Calculations with PBEsol in VASP 6.6.1 were used to find the biaxial strain in the (110) plane at which the effective electron mass of Ba2Zr6BCl17 (I4/m) is 1.93 mₑ, within 0.03 mₑ. Only -2.4, -1.2, 0, +1.2 and +2.4 % can be run, and nothing in between.

I began at 0 % and got 1.78 mₑ. That is too low, and one run does not show which direction helps, so I ran +1.2 % as well: 1.71 mₑ. The last two runs, joined by a straight line, reach the target at roughly -2.6 %. At -2.4 %, the nearest possible setting, the result is 2.16 mₑ. Between -2.4 % and 0 % the value crosses the target, so -1.2 % comes next. It gives 1.94 mₑ. This is on target: 1.94 mₑ at -1.2 %. Total: four runs. For exactly 1.93 mₑ, interpolation between the runs gives about -1.12 %.